### Finding the strain along [100] under uniaxial stress that gives Si2N2O (Cmc2_1) a chosen effective hole mass

For Si2N2O (Cmc2_1), an effective hole mass of 1.987 mₑ is targeted, with a tolerance of 0.030 mₑ. The strain along [100] under uniaxial stress is varied, and each setting is calculated with PBE in GPAW. The search is restricted to -1, 0, +1 and +2 %, since runs are possible at these settings alone.

At 0 %, the result is 2.304 mₑ. The value exceeds the target. A second setting, +1 %, is tried to see how the result responds. It gives 2.139 mₑ. A linear estimate puts the target at roughly +1.9 %. The nearest setting, +2 %, gives 2.007 mₑ. This value is within the tolerance. The search ends after three runs.